The task is to find the biaxial strain in the (11-20) plane at which Ga3AsPN (P3m1) has a strain normal to the plane of 0.7 %, to within 0.2 %. Each run uses PET-OMat-S in UPET 0.3.1. Runs can only be done at -2.4, -1.2, +1.2 and +2.4 %. Nothing in between is available.

Starting at −2.4 %, the calculation returns 1.8 %. So far the result is too high. It is known that a crystal that is stretched in a plane usually gets thinner across it. This points to −1.2 % as the next setting, and it gives 0.8 %. That is close enough to the target of 0.7 %, so the search stops here after two runs.